Ga2O3 (C2/m): density against share of Ga replaced by Al

Runs in CP2K 2026.2 with PBE are used to find the share of Ga replaced by Al at which the density of Ga2O3 (C2/m) comes to 5.14 g/cm³, to within 0.10 g/cm³. The choice is restricted to 0, 25, 50, 75 and 100 %.

Starting at 100 %, the value comes out at 3.52 g/cm³. 75 % comes next and gives 4.08 g/cm³. The opening run, made at the end of the range, came out too low, which left only one direction to search. The last two runs, joined by a straight line, point to about 28 %. The run is made at 25 %, the nearest setting, and gives 5.17 g/cm³. This is close enough, and the search ends.